**Screening crystals of space group P3m1 by density of states near the Fermi level**

We search 13 crystals of space group P3m1 for a density of states near the Fermi level of 0.633 states/eV per atom within 0.030 states/eV per atom, computing one candidate at a time with PBE in VASP.

Earlier calculations give the volume per atom for every candidate. We collect these values in the following table.

\begin{tabular}{lr}
\hline
candidate & volume per atom (Å³) \\
\hline
YAgTeO & 23.5 \\
Ta2Ru2CN3 & 11.6 \\
MnHgS2 & 24.4 \\
Ga2InAs2N & 21.4 \\
Sn5C & 29.7 \\
Co3Ni2Pd & 11.8 \\
In2SbN & 24.9 \\
GaInAs2N4 & 14.3 \\
HfMoC & 14.2 \\
Si3Ge2Sn & 23.8 \\
In2Cu2Bi & 22.1 \\
AlCoPt & 13.5 \\
Ga2InBiAs2 & 28.8 \\
\hline
\end{tabular}

Earlier results for crystals of space group P3m1 show that a larger volume per atom mostly goes with a lower density of states near the Fermi level. We use this to choose the next candidate.

1. For Sn5C, the first candidate, you obtain 0.308 states/eV per atom.
2. The result lies below the target. You move to a smaller volume per atom and pick YAgTeO (23.5 Å³), which yields 0.291 states/eV per atom.
3. The rule of thumb fails for YAgTeO, whose result lies further from the target. Other factors besides the volume per atom matter, and the search continues. Since the value falls short of the target, GaInAs2N4 comes next, with a smaller volume per atom of 14.3 Å³. It gives 0.128 states/eV per atom.
4. Contrary to the rule, GaInAs2N4 moves away from the target. So the volume per atom is only part of the picture, and the search goes on. To raise the value, you take Ta2Ru2CN3, with a smaller volume per atom (11.6 Å³), and obtain 0.620 states/eV per atom.

The value is close enough to 0.633 states/eV per atom, so this crystal is the answer.